This page records a search for the biaxial strain in the (001) plane that brings the minimum optical phonon frequency of ThIr2Si2 (P4/nmm) to 76.9 cm⁻¹ (tolerance 0.5 cm⁻¹), using PBEsol in the unnamed plane-wave code. I have -1.5, 0, +1.5 and +3 % to choose from when setting up runs, and nothing in between.

At 0 % the result is 79.2 cm⁻¹. The result is too high. I made a second run at +1.5 % to find the direction, and it gives 76.6 cm⁻¹. That is within the tolerance, so the search ends here. An interpolation between the runs puts exactly 76.9 cm⁻¹ at about +1.33 %.